For FeBr2 (single layer), the density of states near the Fermi level depends on the biaxial strain in its plane. This search finds the biaxial strain in its plane that gives a density of states near the Fermi level of 0.88 states/eV per atom, within 0.01 states/eV per atom. The calculations are done with PBEsol in GPAW. Runs are possible only at the following settings: 0, +1, +2 and +3 %.

The search starts at 0 %. The result is 0.84 states/eV per atom. An extreme setting was used first. Its result is too low. This leaves the settings on one side only. The workflow selects +2 % from them and obtains 0.92 states/eV per atom. Fitting a straight line to the last two runs gives an estimate of +1.0 %. The run is made at +1 %, the nearest available setting. The result is 0.88 states/eV per atom. The target of 0.88 states/eV per atom is reached within the tolerance. The search stops after three runs.

The runs described above are listed below in chronological order.

```
strain (%)  DOS within 0.2 eV of the Fermi level (states/eV per atom)
0                                                                0.84
2                                                                0.92
1                                                                0.88
```